For Pd2TeSeS2 (Pc), the strain along [001] under uniaxial stress is sought at which a volume per atom of 23.086 Å³ is obtained, with a tolerance of 0.040 Å³. All runs were carried out with r2SCAN in GPAW 26.7.0. Runs are possible at 0, +1.2, +2.4 and +3.6 % only, and no other settings were considered.

At 0 %, a value of 22.991 Å³ is obtained. It is known that stretching a crystal usually gives it more volume. With the value so far too low, +2.4 % was therefore calculated next, giving 23.421 Å³. Since the results at 0 % and +2.4 % bracket the target, an intermediate setting, +1.2 %, is chosen. It yields 23.204 Å³. Between the neighbouring settings 0 % and +1.2 %, the calculated values enclose the target of 23.086 Å³, yet neither is close enough to it. Of the two, 0 % is closer, giving 22.991 Å³. The target is estimated by linear interpolation to be reached near +0.5 %.